At which biaxial strain in the (0001) plane does the in-plane stress of RbLaAsCl (R3m) reach -0.30 GPa, within 0.06 GPa? Answered by SevenNet-0 calculations in SevenNet. Runs are possible only at -1, -0.5, +0.5 and +1 %.

Start at +0.5 %, giving 0.34 GPa. The value is too high. Since more stretching needs more tensile stress, the next setting is -0.5 %, which gives -0.34 GPa.

This is within tolerance, and the search ends after two runs. An interpolation between runs puts exactly -0.30 GPa at about -0.441 %.